# Finding the biaxial strain in the (11-20) plane that gives Al3B2As3P2 (R3m) the volume per atom I want

The question is at which biaxial strain in the (11-20) plane the volume per atom of Al3B2As3P2 (R3m) reaches 18.49 Å³, within 0.05 Å³, and MACE-MPA-0 calculations in MACE 0.3.16 are used to find it. Runs are only possible at -3, -2, -1 and 0 %, so the answer has to come from one of those settings.

The first run, at -1 %, gives 18.57 Å³.

At this point the result is too high. We know that stretching a crystal usually gives it more volume, so the search moves to -2 %, and that run gives 18.34 Å³.

The search ends without a match. Between -2 % and -1 %, two adjacent settings, the result passes through 18.49 Å³, but neither falls within the tolerance. The nearer of the two is -1 %, giving 18.57 Å³, and a linear estimate places the target near -1.3 %.